**Crystals that contain magnesium: which one has the wanted Young's modulus**

The target is a Young's modulus of 83 GPa, with a tolerance of 8 GPa. There are 9 crystals that contain magnesium to choose from. Each Young's modulus comes from a PBEsol calculation in the unnamed plane-wave code.

The following values of the volume per atom were calculated earlier. There is one per candidate.

```
candidate	structure	volume per atom (Å³)
Mg5ZnO6	P4/mmm	9.42
Mg3CdSiSnO8	R3m	11.08
MgAu	CsCl type	17.28
MgTiO3	C2/m	10.41
Mg2VO3	C2/m	9.32
Lu2MgHfO6	R3	12.32
CaMgZn4As4	P2/m	19.55
MgTiPt2	P4/mmm	15.23
MgCd3Te2Se2	P3m1	30.85
```

Among crystals that contain magnesium, a larger volume per atom usually goes with a lower Young's modulus. The search uses this to pick the next candidate.

The first candidate is Lu2MgHfO6. Its Young's modulus comes out as 188 GPa. The value is too high. The next crystal, CaMgZn4As4, has a larger volume per atom of 19.55 Å³. The result is 87 GPa. This crystal is the one that was searched for.